We searched 11 crystals that contain tin for a crystal whose minimum direct gap equals 3.25 eV to within 0.10 eV, calculating one candidate at a time with PBEsol in SIESTA. The following table gives the mean atomic mass of each candidate, which was available beforehand.

```
candidate   structure  mean atomic mass (u)
HfSn3O8          P2/m                 55.22
SiGe2Sn         I-42d                 73.01
CsKSn2Br6      P4/mmm                 88.89
HfSiSnO6           P1                 46.81
Ag2SnCl6        Fm-3m                 60.79
K2SnF4         I4/mmm                 38.99
CaZrSnPbO6      F-43m                 55.32
SnPbB2O6          R-3                 44.35
Ge2SnTe3           Cm                107.80
Ge2SnTe3        P-3m1                107.80
Ge2SnN4        P2_1/m                 45.71
```

Earlier results for crystals that contain tin showed that those with a higher mean atomic mass mostly had a smaller minimum direct gap. This guided the choice of candidates.

1. The search began with CsKSn2Br6, which gave 0.29 eV.
2. As the last result was too low, the search moved to a lower mean atomic mass and took SnPbB2O6 (44.35 u), giving 3.76 eV.
3. From the last two results, a straight line indicated a mean atomic mass of about 50.90 u. Of the crystals not yet calculated, HfSiSnO6 (46.81 u) was closest and gave 3.31 eV.

This value agreed with the target of 3.25 eV within the tolerance, and the crystal was taken as the one sought.